Searching crystals with the antifluorite structure for a given density

I look among 11 crystals with the antifluorite structure for one with a density of 2.99 g/cm³, within 0.40 g/cm³. Each candidate is calculated separately with r2SCAN in the unnamed code. I list the known mean atomic mass for each candidate here.

\begin{tabular}{lr}
\hline
candidate & mean atomic mass (u) \\
\hline
In2Pt & 142 \\
In2Ag & 113 \\
Be2C & 10 \\
Pt2Si & 139 \\
Ag2Te & 114 \\
Ag2O & 77 \\
K2O & 31 \\
Mg2Zn & 38 \\
Cu2Pt & 107 \\
Ni2Si & 48 \\
Rh2P & 79 \\
\hline
\end{tabular}

In earlier results for crystals with the antifluorite structure, the mean atomic mass and the density mostly rise together: a higher mean atomic mass usually means a higher density. I let this guide the search.

For Be2C, the first candidate, I get a density of 2.47 g/cm³. Since the value is too low, I move to Mg2Zn, whose mean atomic mass is higher at 38 u. The result is 2.87 g/cm³. So this crystal is the one I wanted, and I stop here.